Using Quantum ESPRESSO with PBEsol, we determine the biaxial strain in the (0001) plane at which the mean nearest-neighbour distance of ScGaN2 (P3m1) comes to 1.9939 Å, allowing a tolerance of 0.0010 Å. Runs are limited to -3, -1.5, 0, +1.5 and +3 %, and no intermediate settings are available.

A first calculation is made at 0 % and gives 1.9836 Å. Physically, stretching a crystal usually moves its atoms apart. As the value so far is too low, the next run was made with +3 %, which yields 1.9977 Å. The last two results define a straight line that meets the target at about +2.2 %. At +1.5 %, the nearest setting available, the value is 1.9905 Å. The target of 1.9939 Å falls between the results obtained for +1.5 % and +3 %, two adjacent settings, and both miss it by more than the tolerance. The search therefore ends with +1.5 % as the closest setting, at 1.9905 Å. A straight line through the two results reaches the target near +2.2 %.

The following table collects all of these runs in the sequence in which they were performed.

| strain (%) | mean nearest-neighbour distance (Å) |
|---|---|
| 0 | 1.9836 |
| 3 | 1.9977 |
| 1.5 | 1.9905 |